Finding the biaxial strain in the (001) plane that gives Al7Ni (I4/mmm) its target density

This memo tracks a search: for Al7Ni (I4/mmm), what biaxial strain in the (001) plane brings the density to 3.370 g/cm³ within 0.009 g/cm³? Each run uses PBEsol in the unnamed plane-wave code. The settings available for runs are 0, +1.2, +2.4 and +3.6 %, and only those.

At 0 %, the first result is 3.434 g/cm³. So far the result is too high. We know that stretching a crystal usually lowers its density, so that points to +2.4 % as the next setting. It gives 3.312 g/cm³. From the last two runs, a linear estimate lands at about +1.3 %. The closest setting we can use is +1.2 %. Result: 3.371 g/cm³. The search ends here, since this is within the tolerance. Total: three runs.